### Which biaxial strain in the (010) plane brings GaIn3As2P2 (Cm) to the desired density

At which biaxial strain in the (010) plane does the density of GaIn3As2P2 (Cm) reach 4.975 g/cm³, within 0.010 g/cm³? To answer this I ran calculations with WC in SIESTA 5.4.2. Runs are possible only at the following settings: -1.6, -0.8, 0, +0.8 and +1.6 %.

I began at -1.6 %, which gave 5.138 g/cm³.
With the result too high, I relied on the fact that stretching a crystal usually lowers its density. That points towards 0 %, which gave 5.035 g/cm³.
A linear estimate from the last two runs places the target at about +0.93 %. I ran the nearest available setting, +0.8 %, and obtained 4.981 g/cm³.
With this result the target is met within the tolerance, after three runs.